**Setting the density of IrRuO4 (P-42_1m) by biaxial strain in the (110) plane**

We need the biaxial strain in the (110) plane that brings the density of IrRuO4 (P-42_1m) to 8.93 g/cm³, within 0.04 g/cm³. Runs are made with r2SCAN in VASP 6.6.1. We can run at -3, -1.5, 0, +1.5 and +3 % and at no other setting.

Run 1 at 0 % gives 9.34 g/cm³.
It is known that stretching a crystal usually lowers its density. The value is too high, so +1.5 % is the next setting. It gives 9.13 g/cm³.
A linear estimate puts the target near +2.9 %. The run at +3 %, the nearest available, gives 8.93 g/cm³.
This falls within the tolerance, and the search is done.